**Searching crystals that contain antimony for a target maximum zone-centre phonon frequency without LO shift**

This record asks which of 11 crystals that contain antimony has a maximum zone-centre phonon frequency without LO shift of 654 cm⁻¹, to within 6 cm⁻¹. The maximum zone-centre phonon frequency without LO shift is calculated for one candidate at a time with PET-OMat-S in UPET 0.3.1.

Values of mean nearest-neighbour distance from earlier calculations are listed for every candidate below.

```
candidate	structure	mean nearest-neighbour distance (Å)
In4Sb3P	P-43m	2.73
Rb2Mg2BiSb	P4mm	3.25
Al3Sb2As	P3m1	2.60
Nb4SbAsN2	Pc	2.28
Pd3Sn2Sb2	Cm	2.74
CaCu2Sb2	P-3m1	2.71
In3SbAsP	Cm	2.66
YPt2Sb2	I4/mmm	2.81
NaCo4Sb12	Im-3	2.61
Al2SbAs	R3m	2.54
Ga2SbAs2P	I-4m2	2.52
```

Earlier results for crystals that contain antimony show that those with a larger mean nearest-neighbour distance mostly have a lower maximum zone-centre phonon frequency without LO shift, and this guided the choice of candidates. Al2SbAs is calculated first and gives 349 cm⁻¹. To bring the value up, a candidate with a smaller mean nearest-neighbour distance is needed. Nb4SbAsN2, whose mean nearest-neighbour distance is 2.28 Å, gives 650 cm⁻¹. As this is close enough to the target of 654 cm⁻¹, no further crystals were examined.